# Screening of crystals of four elements for band gap

Among 9 crystals of four elements, a crystal with a band gap of 3.619 eV within 0.100 eV is sought. The band gap is obtained for one candidate after another from r2SCAN calculations in GPAW. Structural relaxation was carried out in advance with PBEsol, not with the method used for the values reported here. The mean atomic masses of the candidates are known beforehand and are tabulated below.

```
candidate   structure  mean atomic mass (u)
Sc2GaInO6          R3                 37.04
HfTlCu3Se4      P-43m                 98.82
TaSiSnC          P3m1                 84.94
NaBiTeSe          R3m                109.64
ScBiSeO2         I4mm                 72.98
Zn3HgSeS3        P3m1                 71.49
NiAuPd2Ge2      P-6m2                102.29
SrGaGeH          P3m1                 57.75
MgZnGe2O6          R3                 33.09
```

Previous results for crystals of four elements suggest that a higher mean atomic mass is mostly accompanied by a smaller band gap. The next candidate is chosen on this basis.

Starting with NiAuPd2Ge2, the calculation yields a band gap of 0.000 eV. To raise the result, the next crystal has a lower mean atomic mass: MgZnGe2O6, at 33.09 u. Its calculation gives 3.655 eV. This is the crystal that was sought, and the search ends.